**A search among crystals that contain scandium for a given volume per atom**

The aim of this search is to find which of 10 crystals that contain scandium has a volume per atom of 11.67 Å³, within 0.30 Å³. The volume per atom is calculated for one candidate at a time with PET-OMat-S in UPET 0.3.1. The known values of mean atomic mass for the candidates are collected in the table below.

```
candidate  structure  mean atomic mass (u)
Sc2NiSe4      spinel                 66.36
LaScIr4        F-43m                158.79
ScZnInO4         R3m                 41.31
Sc2Si2O7        C2/m                 23.46
ScAlGa6N8       C2/m                 37.65
ScGa2N3         Immm                 37.74
ScVInC         P-6m2                 55.68
YSc2N3          C2/m                 36.81
Sc3RuC4         Immm                 35.50
ScVAs2          R-3m                 61.44
```

For crystals that contain scandium, a higher mean atomic mass has mostly been accompanied by a larger volume per atom in earlier results. This relation is used to direct the search. The search started from YSc2N3, for which the calculated volume per atom is 12.61 Å³. As the value is too high, the search moved to a lower mean atomic mass, taking Sc2Si2O7 (23.46 u). The outcome was 11.83 Å³. This crystal meets the requirement, and the search is accordingly closed.